Problem: at which share of Ge replaced by C does the lattice parameter b of Si3Ge2 (Cm) reach 3.7750 Å, within 0.0300 Å? We answer this with calculations using PBE in CP2K. The allowed settings are 0, 25, 50 and 75 %, and no others.

Step 1: run at 75 %. The value is 3.3922 Å. A first result below the target at the outermost setting leaves only one direction open. The search therefore turns to 50 % and finds 3.5906 Å. From the last two points, a straight line predicts the target at roughly 27 %. We choose 25 %, which is closest. The result is 3.7922 Å. The result agrees with the target 3.7750 Å within the tolerance. We stop after three runs.